**Finding a crystal with a target Young's modulus among crystals of space group R3m that contain arsenic**

The task is to find a Young's modulus of 61.1 GPa, within 2.0 GPa, among 12 crystals of space group R3m that contain arsenic. Candidates are calculated one at a time using MACE-MPA-0 in MACE.

Known values of the formation energy, from earlier calculations, are as follows:

| candidate | formation energy (eV/atom) |
|---|---|
| AlGaIn2SbAs3 | -0.24 |
| Al3InSb3As | -0.19 |
| Al2AsP | -0.55 |
| Al5SbAs4 | -0.40 |
| Al2Ga3Sb3As2 | -0.24 |
| GaInAs2 | -0.27 |
| Ga7As3P4 | -0.39 |
| GaInAsN | -0.10 |
| InBSbAs | 0.21 |
| Al4AsP2N | -0.56 |
| Al3Ga5As4P4 | -0.45 |
| Na4ZnAsP | -0.40 |

Earlier results for crystals of space group R3m that contain arsenic show that those with a higher formation energy mostly have a lower Young's modulus. This guides the choice of candidates.

First, Al5SbAs4: the result is 83.0 GPa. This is too high, so the next candidate has a higher formation energy: Al3InSb3As, with -0.19 eV/atom. It gives 61.6 GPa. The result is close enough to 61.1 GPa, and this crystal completes the search.